# Reaching a target minimum direct gap in BaZrS3 (Pnma) by varying the biaxial strain in the (010) plane

To find the biaxial strain in the (010) plane at which BaZrS3 (Pnma) has a minimum direct gap of 0.834 eV, within 0.030 eV, a series of PBE calculations was run in VASP. Runs can be performed at -4.5, -3, -1.5 and 0 %, and at no settings in between.

The search begins at 0 %, with a result of 1.058 eV. The opening run sat at one end of the available settings, and the value it produced was too high. The remaining candidates all lie on one side, so −1.5 % comes next. Its result is 0.982 eV.

According to a straight line through the previous two runs, the target lies at about −4.4 %. At −4.5 %, the setting closest to this, the calculation gives 0.552 eV. From the last two runs, a linear estimate puts the target at about −2.5 %. The closest setting available is −3 %, and there the result is 0.846 eV. This is within the tolerance of the target, so the search ends here.